This search looks for a shear modulus of 27.8 GPa, within 2.0 GPa, among 10 crystals that contain aluminium. Each candidate is calculated in turn with PET-OMat-S in UPET.

For each candidate, the formation energy is known from previous calculations. These values are shown below.

```
candidate,formation energy (eV/atom)
AlW3Mo2N6 (Cm),-0.43
TiNbAl2 (I4/mmm),-0.39
Al2In5Sb2P5 (R3m),-0.22
Al6SbAs4P (Cm),-0.43
Al3CoNiRh (P4mm),-0.76
Y3Al2InN6 (P31m),-1.13
Sc3AlCu2 (P4/mmm),-0.34
Al2RhIr (P3m1),-0.35
AlInSbAs (P3m1),-0.21
Al2Ga3InP6 (P-4m2),-0.45
```

Earlier results for crystals that contain aluminium show that a higher formation energy mostly goes with a lower shear modulus. This trend guides the choice of candidates.

1. The search begins with Y3Al2InN6. Its shear modulus is 45.1 GPa.
2. The result is too high. We therefore pick a crystal with a higher formation energy: Al3CoNiRh, at -0.76 eV/atom. It gives 81.7 GPa.
3. Al3CoNiRh does not follow the trend. Its result moves away from the target, so the formation energy is not the sole guide. The search goes on. Since the value is above the target, we try Al2Ga3InP6, with a higher formation energy of -0.45 eV/atom. This gives 45.0 GPa.
4. We draw a straight line through the last two results. It places the target near a formation energy of -0.30 eV/atom. The nearest remaining candidate, Sc3AlCu2 at -0.34 eV/atom, gives 40.1 GPa.
5. The value lies above the target, so we move to a higher formation energy. Al2In5Sb2P5 has -0.22 eV/atom and gives 27.9 GPa.

The target, 27.8 GPa, is thus met by this crystal. In total the search took five runs.